This section seeks the biaxial strain in the (001) plane that brings the minimum direct gap of LiZnAs (half-Heusler) to 0.62 eV within 0.01 eV, using a series of LDA calculations in Elk. The structures used here are those obtained from a previous relaxation with PBEsol. The set of settings at which calculations were possible is limited to -3, -2, -1 and 0 %.

The starting point is 0 %, for which the calculation returns 0.55 eV. A value that is too low at an extreme setting leaves only one direction open. Accordingly, −1 % was examined next, and it gave 0.59 eV. A linear estimate from the last two runs places the target near −1.8 %. The closest setting that can be used is −2 %, and there the value is 0.62 eV. Since this agrees with the target of 0.62 eV to within the tolerance, the search concludes after three runs.